Matching a target maximum zone-centre phonon frequency without LO shift among crystals of space group P3m1

Calculations with PBEsol in VASP were made for one candidate after another, to find among 10 crystals of space group P3m1 one with a maximum zone-centre phonon frequency without LO shift of 222.06 cm⁻¹ within 10.00 cm⁻¹. Before the search, the volume per atom of each candidate was known from earlier calculations. The values were these.

<table>
<tr><th>candidate</th><th>volume per atom (Å³)</th></tr>
<tr><td>Si5Pb</td><td>22.7</td></tr>
<tr><td>Zn3HgTe4</td><td>29.5</td></tr>
<tr><td>MgCd3TeSe3</td><td>29.4</td></tr>
<tr><td>KLiS2</td><td>23.5</td></tr>
<tr><td>AlGa3SbP3</td><td>22.2</td></tr>
<tr><td>ZnSiAsP</td><td>20.3</td></tr>
<tr><td>RbLiS2</td><td>26.1</td></tr>
<tr><td>In3AsP2</td><td>26.3</td></tr>
<tr><td>ZnCdSnTe3</td><td>34.9</td></tr>
<tr><td>NaLiS2</td><td>19.1</td></tr>
</table>

Earlier results for crystals of space group P3m1 had shown that those with a larger volume per atom mostly had a lower maximum zone-centre phonon frequency without LO shift. This guided the choice of candidates.

1. The search started with AlGa3SbP3, for which the result was 433.74 cm⁻¹.
2. Since the value was above the target, the search moved to a larger volume per atom with Zn3HgTe4, at 29.5 Å³, which gave 191.56 cm⁻¹.
3. A linear estimate from the last two results placed the target near a volume per atom of 28.6 Å³. The closest remaining candidate was MgCd3TeSe3, at 29.4 Å³, which gave 303.49 cm⁻¹.

The search ended without a match. From the results so far and the rule that guided the search, the wanted crystal was expected to have a volume per atom between 29.4 Å³ and 29.5 Å³, but none of the untried candidates fell in that range. The closest result was that of Zn3HgTe4, at 191.56 cm⁻¹.